**Screening crystals that contain indium by bulk modulus**

We searched 10 crystals that contain indium for a bulk modulus of 49.3 GPa within 1.0 GPa, running PBE in VASP on one candidate at a time. From earlier calculations, the candidates had the following values of formation energy:

| candidate | structure | formation energy (eV/atom) |
|---|---|---|
| In4SbAsP2 | P-42m | −0.17 |
| AlInAu | half-Heusler | −0.25 |
| Al4InP5 | R3m | −0.53 |
| Ga2In3As4P | R3m | −0.26 |
| Al3Ga2InP6 | P31m | −0.48 |
| Ba2InAgO4 | P4/mmm | −1.85 |
| InAg3 | P-6m2 | 0.03 |
| GaInAs2 | P3m1 | −0.25 |
| In5AsP4 | Imm2 | −0.23 |
| In3As2P | I-4m2 | −0.23 |

For crystals that contain indium, a higher formation energy had mostly come with a lower bulk modulus in earlier results, so the search followed that trend. The search began with Ga2In3As4P, at 54.2 GPa. Too high: the next choice was In4SbAsP2, whose formation energy was higher at −0.17 eV/atom. The result was 49.2 GPa. This was the crystal the search had been looking for, found after two runs.